**Finding the biaxial strain in the (001) plane that gives AlGaIn2Sb4 (Fmm2) a chosen mean nearest-neighbour distance**

The biaxial strain in the (001) plane is adjusted until the mean nearest-neighbour distance of AlGaIn2Sb4 (Fmm2) lies within 0.0010 Å of 2.7397 Å. Each run uses PBE as implemented in VASP 6.6.1. Only the settings -1.5, -0.75, 0, +0.75 and +1.5 % are accessible in the calculations.

At -0.75 %, the result is 2.7344 Å. The value obtained so far was too low. It is known that stretching a crystal usually moves its atoms apart. The next run therefore used 0 %, on the side this points to. It gave 2.7403 Å. With this result, the target of 2.7397 Å is met within the tolerance. The search is complete. Interpolation between the calculated points gives about -0.076 % for exactly 2.7397 Å.